Here the goal is a minimum direct gap of 1.446 eV, to within 0.060 eV, and the candidates are 11 crystals that contain gallium. Using r2SCAN in GPAW 26.7.0, we calculate them one at a time. These calculations start from structures that had already been relaxed with another method, r2SCAN+D3(BJ).

What we already know is the mean atomic mass of each crystal:

\begin{tabular}{lrr}
\hline
candidate & structure & mean atomic mass (u) \\
\hline
Ga2TeSe & P-3m1 & 86.5 \\
AlGa3B2N6 & Cm & 28.5 \\
GaInSe2 & P3m1 & 85.6 \\
Ga4Se3S & Cm & 68.5 \\
Ga3In5Se8 & P3m1 & 88.4 \\
Ga3In5Te8 & P3m1 & 112.8 \\
GaSe & R3m & 74.3 \\
AlGaBN3 & Cm & 24.9 \\
Ga2TeSe & R3m & 86.5 \\
GaTlTeSe & R3m & 120.2 \\
Ga2SeS & P3m1 & 62.6 \\
\hline
\end{tabular}

Among crystals that contain gallium, a higher mean atomic mass has mostly gone together with a smaller minimum direct gap in earlier results. That helps decide which candidate to try. We start with GaInSe2, which comes out at 0.900 eV. That is too low, so the next pick has a lower mean atomic mass: Ga2SeS, at 62.6 u. It gives 1.707 eV. A linear estimate from the last two results points to a mean atomic mass near 70.0 u. Of those still untested, Ga4Se3S is closest at 68.5 u, and it comes out at 1.616 eV. On a straight line through the last two results, the target falls at a mean atomic mass of about 79.5 u. So we try GaSe, the closest one left at 74.3 u, and get 1.473 eV. This is the crystal we were looking for.